### Finding the biaxial strain in the (0001) plane that gives MoS2 (P6_3/mmc) the wanted mean nearest-neighbour distance

For MoS2 (P6_3/mmc), the mean nearest-neighbour distance should come to 2.383 Å, within 0.001 Å, and the task is to find the biaxial strain in the (0001) plane that does this. Calculations are made with PBE+D3(BJ) in VASP. For reference, the settings that can be run are -2.4, -1.6, -0.8 and 0 %. Values in between cannot be computed directly.

Starting at 0 %, the calculation gives 2.399 Å.

So far the result is too high. It is known that stretching a crystal usually moves its atoms apart. That points to -1.6 % as the next setting, and it gives 2.388 Å.

A linear estimate from the last two points puts the target near -2.33 %. I run at -2.4 %, the closest setting, and get 2.383 Å.

The target of 2.383 Å is now met within the tolerance, so the search ends after three runs.